For Zr3WMo2N6 (P3m1), the pressure is varied until the lattice parameter a comes to 2.962 Å within 0.004 Å. Runs use UPET 0.3.1 with PET-MAD-S 1.6. Each run must use one of the following settings: 0, 5, 10, 15 and 20 GPa.

At 15 GPa, the first calculation gives 2.950 Å.

It is known that pressure usually shortens the lattice parameters. As the value so far is too low, 5 GPa is chosen next and yields 2.993 Å.

The last two runs give a linear estimate of about 12.2 GPa, so the next run is at 10 GPa, the nearest available setting. It gives 2.971 Å.

Neither of the neighbouring settings 10 GPa and 15 GPa gives a result within the tolerance, although 2.962 Å lies between their results. The nearer result is that of 10 GPa, 2.971 Å. The target would be reached at about 12.1 GPa on a straight line between them.